## Locating the biaxial strain in the (001) plane that sets the minimum direct gap of GaInTeS (Pm)

The aim was to find the biaxial strain in the (001) plane that brings the minimum direct gap of GaInTeS (Pm) to 1.05 eV, within 0.01 eV. The calculations used PBE in VASP. The calculations are limited to 0, +0.8, +1.6 and +2.4 %.

A first calculation at 0 % yielded 1.11 eV. The search began at an extreme setting. That run gave a value above the target. All remaining candidates therefore lie on one side. The next run, at +0.8 %, gives 1.05 eV. The target of 1.05 eV was met at +0.8 %, with 1.05 eV, after two runs.